Finding the pressure at which YCu (CsCl type) reaches a target lattice parameter a

The question here is the pressure at which the lattice parameter a of YCu (CsCl type) comes to 3.395 Å, within 0.003 Å. It is answered by calculations with PBEsol in GPAW. Calculations can be done at 0, 1, 2, 3 and 4 GPa and at no other setting.

The first value, obtained at 0 GPa, is 3.425 Å.
It is known that pressure usually shortens the lattice parameters. With the current value too high, the search continues at 1 GPa, which yields 3.411 Å.
The last two runs, joined by a straight line, point to about 2.1 GPa. At 2 GPa, the nearest setting available, the result is 3.397 Å.
The result lies close enough to 3.395 Å, so the search stops after three runs.